Question: at which biaxial strain in the (11-20) plane does the volume per atom of La5YO9 (P3m1) reach 16.331 Å³, within 0.020 Å³? Calculations with PBE in Quantum ESPRESSO answer it. We can run at -1.5, -0.75, 0, +0.75 and +1.5 % only.

Starting at 0 % gives 16.204 Å³. Because stretching a crystal usually gives it more volume, a value that is too low points to +1.5 % as the next setting. It gives 16.441 Å³. From the last two runs, a straight line points to about +0.80 %. Running at the nearest setting, +0.75 %, gives 16.322 Å³. This is within tolerance of the target, so the search ends.